Looking for the share of Ge replaced by Al that puts the Poisson's ratio of RuGe (CsCl type) at 0.277 to within 0.002, using PBE calculations in the unnamed code. The available settings are limited to 0, 25, 50, 75 and 100 %, and the answer must be sought among these.

We started at 25 % and got 0.336.

Above target. A second run at 0 % should show the direction. It gives 0.350.

Wrong way. A run at 50 %, on the opposite side, gives 0.297.

From a straight line through the two latest results, the target should be near 69 %. At 75 %, the closest option, the result is 0.284.

The linear estimate says about 88 %. We ran the nearest available setting, 100 %, and got 0.278.

Close enough to 0.277, so we're done.